The question is which of 10 crystals of space group P-6m2 has an elastic constant C33 of 309 GPa, within 20 GPa. The elastic constant C33 is calculated with SevenNet-0 in SevenNet, for one candidate at a time. Earlier calculations give the volume per atom for every candidate. They are listed below.

| candidate | volume per atom (Å³) |
|---|---|
| Na6BiP | 27.9 |
| Ni2BiSb | 18.6 |
| CoPdRu2Si2 | 13.0 |
| Sc2AgGeN4 | 13.4 |
| W2MoC3 | 10.5 |
| TaNbCo4 | 12.8 |
| TaNb3N4 | 10.9 |
| Na2AgSbO4 | 15.6 |
| Al5CuAg | 16.0 |
| Sc2AlInO6 | 12.0 |

The choice is guided by earlier results. For crystals of space group P-6m2, those with a larger volume per atom mostly show a lower elastic constant C33.

The search begins with Na2AgSbO4, which gives 48 GPa.

Since this is too low, W2MoC3 is chosen next. Its volume per atom, 10.5 Å³, is smaller. It gives 776 GPa.

A straight line through the last two results puts the target at a volume per atom of about 13.8 Å³. Of the candidates left, Sc2AgGeN4 comes nearest, at 13.4 Å³. It gives 206 GPa.

The value is too low. So the search moves to a smaller volume per atom. The next candidate is TaNb3N4 (10.9 Å³), which gives 482 GPa.

By a linear estimate, the target needs a volume per atom of about 12.5 Å³. Among the remaining crystals, TaNbCo4 is closest (12.8 Å³). It gives 302 GPa.

So this crystal meets the target of 309 GPa. The search stops.